### Biaxial strain in its plane as a control on the band gap of SnSb2Te4 (single layer)

We search for the biaxial strain in its plane that brings the band gap of SnSb2Te4 (single layer) to 0.691 eV, with a tolerance of 0.020 eV. Each run uses rSCAN in VASP. Structure relaxation was done separately, with PBEsol, before these runs. Only the settings -1, 0, +1 and +2 % are available for runs.

A first run at 0 % returns 0.760 eV. Too high, but a single point does not tell the direction. The second run, at +1 %, gives 0.735 eV. The last two runs define a line that meets the target near +2.8 %. Running at +2 %, the nearest setting, gives 0.650 eV. Between the neighbouring settings +1 % and +2 % the result passes the target of 0.691 eV, yet neither falls within the tolerance. The closer one is +2 %, at 0.650 eV. By linear interpolation the target would be reached at about +1.5 %.